# In search of the right biaxial strain in the (001) plane: the volume per atom of Ta2O5 (Pmm2)

For Ta2O5 (Pmm2), I searched for the biaxial strain in the (001) plane that sets its volume per atom to 12.6 Å³, within 0.1 Å³, using PET-OMat-S in UPET. I could only run the calculations at -1, 0, +1 and +2 %, so the answer has to come from those settings.

At 0 %, the result is 12.8 Å³.
So far the value was too high. It is well established that stretching a crystal usually gives it more volume, so the next setting to try was -1 %, and it gave 12.6 Å³.
This falls within the tolerance, and I stopped there.